# Search for the strain along [110] under uniaxial stress at which SiO2 (rutile) reaches a set band gap

At which strain along [110] under uniaxial stress does the band gap of SiO2 (rutile) come to 8.02 eV, within 0.02 eV? I settle this with G0W0@PBE calculations in VASP. The crystal structures were relaxed beforehand with PBEsol. I can run the calculations only at the following settings: -2, -1, 0, +1 and +2 %.

I begin with a run at -1 % and obtain 8.34 eV. This is too high. With only one run, I cannot tell which way to go, so I try -2 % next. It gives 8.38 eV. I reverse the direction and run at 0 %. It yields 8.24 eV. A straight line through the last two runs reaches the target at about +3.1 %. The nearest available setting is +2 %, which gives 8.02 eV. This is close enough to 8.02 eV, so no further run is needed.